### Matching a target elastic constant C44 within crystals that contain sodium

Among 12 crystals that contain sodium, we searched for one with an elastic constant C44 of 26.56 GPa, within 0.60 GPa, calculating the elastic constant C44 with AM05 in SIESTA for one candidate at a time.

The following table lists the candidates together with their formation energy, taken from earlier calculations.

```
candidate	structure	formation energy (eV/atom)
NaSn3	Cu3Au type	-0.12
NaCd	CsCl type	0.02
Na2Cd3Te4	P-43m	-0.47
NaIn3	Cu3Au type	-0.09
NaLiHgTe2	P-4m2	-0.58
NaCaLaCl6	P312	-2.42
NaZn	CsCl type	0.33
NaCaLaBr6	P312	-2.14
NaCd3	Cu3Au type	-0.02
NaPb3	Cu3Au type	-0.13
NaAg	CsCl type	0.14
Na3AgO2	R-3m	-0.88
```

For crystals that contain sodium, earlier results indicated that the elastic constant C44 was mostly higher when the formation energy was higher. The choice of candidates followed this trend.

The calculation for NaLiHgTe2, the first candidate, yielded 9.33 GPa. As the result was too low, NaZn followed, with a higher formation energy of 0.33 eV/atom. It gave 26.72 GPa. This crystal was therefore identified as the one sought, and the search ended after two runs.